Finding the pressure that gives TiWGe (P-62m) a target lattice parameter a

At what pressure does TiWGe (P-62m) reach a lattice parameter a of 7.017 Å, within 0.005 Å? I worked it out with PBE calculations in VASP. The only settings I can do runs at are 0, 3, 6 and 12 GPa.

First I tried 0 GPa. That gives 7.074 Å. The current value is too high. I went to 3 GPa because pressure usually shortens the lattice parameters, and that run returned 7.043 Å.

Linearly, the last two runs point to about 5.5 GPa. I used 6 GPa, the nearest available setting, which comes out at 7.015 Å. That falls inside the tolerance, and the search took three runs in total.

If it helps, all the runs mentioned above are collected below, oldest first.

| pressure (GPa) | a (Å) |
|---|---|
| 0 | 7.074 |
| 3 | 7.043 |
| 6 | 7.015 |